**The ionisation energy of sheets that contain nickel: a targeted search**

Which of 11 sheets that contain nickel has an ionisation energy of 6.316 eV, within 0.100 eV? The ionisation energy was calculated for one candidate at a time with PBEsol in GPAW.

The table below gives, for each candidate, the mean nearest-neighbour distance obtained in earlier calculations.

```
candidate,mean nearest-neighbour distance (Å)
NiRuF6,1.9387
NiPtO4,1.9076
NiRuI6,2.6158
NiO2,1.8623
NiCl2O8,1.5103
Zn3NiBr8,2.5523
MnNi2Cl6,2.3779
NiI2,2.6892
CoNi2Cl6,2.3623
NiRuCl6,2.2767
CdNi2Cl6,2.3883
```

For sheets that contain nickel, earlier results indicate that the ionisation energy is mostly lower where the mean nearest-neighbour distance is larger. The choice of candidates follows this tendency.

1. The search begins with NiRuI6, which gives 5.232 eV.
2. As the result falls short of the target, the search moves to a smaller mean nearest-neighbour distance. The next candidate, NiRuCl6 (2.2767 Å), yields 6.276 eV.

The result falls within the tolerance, so this crystal is the one that was looked for, and the search ends after two runs.